We are looking among 10 crystals that contain arsenic for one with a longitudinal speed of sound of 6.50 km/s, give or take 0.10 km/s. Candidates are calculated one by one with r2SCAN in the unnamed plane-wave code. From earlier calculations, the candidates have the following values of mean nearest-neighbour distance:

| candidate | structure | mean nearest-neighbour distance (Å) |
|---|---|---|
| AlGaInAs3 | P6_3mc | 2.49 |
| In6Sb3As2P | P3m1 | 2.69 |
| Al2In2BiAs3 | Pm | 2.54 |
| K4CdAsP | R3m | 2.95 |
| NbAs | I4_1md | 2.62 |
| Al5AsP4 | I-4 | 2.38 |
| Al4As3P | Amm2 | 2.42 |
| B6AsN5 | Cm | 1.61 |
| Sr2ZnAsP | Cmc2_1 | 2.73 |
| ZrHfAsC | P4/mmm | 2.55 |

Among crystals that contain arsenic, those with a larger mean nearest-neighbour distance mostly have a lower longitudinal speed of sound, judging by earlier results. That shapes which candidate we try. Starting with Al5AsP4, we get a longitudinal speed of sound of 7.65 km/s. Above target, so on to Al2In2BiAs3, where the mean nearest-neighbour distance is larger (2.54 Å). It gives 4.31 km/s. Linear estimate from the last two results: a mean nearest-neighbour distance of about 2.44 Å. Among the candidates left, Al4As3P is closest (2.42 Å) and gives 6.46 km/s. So this is the one, and the search ends here.